The task is to find, among 12 crystals of space group P3m1 that contain nitrogen, one with a Young's modulus of 164.85 GPa ± 9.00 GPa. Candidates are calculated one after another with PET-OMAD-S in UPET.

The following values of formation energy come from earlier calculations on the candidates.

| candidate | formation energy (eV/atom) |
|---|---|
| TaV2RuCN3 | -0.64 |
| ScIn2N3 | -0.58 |
| In6AsPN4 | 0.08 |
| Al6AsPN4 | -0.87 |
| HfTaWN3 | -0.98 |
| Al2Ga4P3N3 | -0.48 |
| Al2GaAs2N | -0.37 |
| HgGeAsN | 0.35 |
| Ga6AsPN4 | -0.29 |
| TaW2MoN4 | -0.39 |
| AlB2PN2 | -0.67 |
| ScAl4GaN6 | -1.35 |

Earlier results for crystals of space group P3m1 that contain nitrogen show that those with a higher formation energy mostly have a lower Young's modulus. This guides the choice of the next candidate.

The first run is for AlB2PN2 and gives 306.21 GPa.

Since the value is too high, the next crystal should have a higher formation energy. The choice is Ga6AsPN4, at -0.29 eV/atom, and it yields 153.24 GPa.

From the last two points, a straight line suggests a formation energy of about -0.32 eV/atom. Among those left, Al2GaAs2N is closest at -0.37 eV/atom. Its result is 87.62 GPa.

The rule of thumb fails for Al2GaAs2N, whose result moved away from the target. The formation energy is not all that counts, and further candidates are tried. Because the last result falls short of the target, TaV2RuCN3 is taken next for its lower formation energy of -0.64 eV/atom. Its result is 456.14 GPa.

Assuming a linear relation through the last two results, the target corresponds to a formation energy of about -0.43 eV/atom. The remaining candidate closest to this is TaW2MoN4, with a formation energy of -0.39 eV/atom, and it yields 160.43 GPa.

This value satisfies the tolerance, and the search among the crystals stops with this one.